Which of 10 crystals of space group P4/mmm has a formation energy of −1.6049 eV/atom, to within 0.1000 eV/atom? We calculate the formation energy with PBEsol in VASP 6.6.1, one candidate at a time.

The table below gives the known mean atomic mass of each candidate.

| candidate | mean atomic mass (u) |
|---|---|
| PtGeTeSe | 118.57 |
| La2TiGaO6 | 49.14 |
| MgFeO2 | 28.04 |
| Co7Cu | 59.51 |
| Ca3Ti2SnO9 | 31.91 |
| Sr3Ti2SnO9 | 41.42 |
| Ba2MnZnO4 | 57.37 |
| TaNbN2 | 75.47 |
| NiAg | 83.28 |
| TeSe | 103.29 |

In earlier results for crystals of space group P4/mmm, candidates with a higher mean atomic mass have mostly had a higher formation energy, which points the search in a useful direction.

1. The search begins with TaNbN2, which gives −1.1482 eV/atom.
2. To bring the value down, we pick Co7Cu, whose mean atomic mass of 59.51 u is lower. This yields 0.0699 eV/atom.
3. The result for Co7Cu moved away from the target, against the rule of thumb, so the mean atomic mass is evidently not all that counts. We continue the search. To bring the value down, we pick MgFeO2, whose mean atomic mass of 28.04 u is lower. This yields −1.6693 eV/atom.

So this crystal is the answer, matching −1.6049 eV/atom closely enough.